For Ca3P2O8 (R-3m), we look for the share of Ca replaced by Mg that brings the mean nearest-neighbour distance to 1.7101 Å, within 0.0030 Å. The runs are done with PBE in SIESTA 5.4.2. Runs can only be done at 0, 33.3, 66.7 and 100 %. Nothing in between is available.

At 66.7 %, the first calculation yields 1.6898 Å. This is too low, and a single run does not show which way to go. A second run at 33.3 % gives 1.7103 Å. This meets the tolerance, which ends the search after two runs. Interpolation puts the setting for exactly 1.7101 Å at roughly 33.6 %.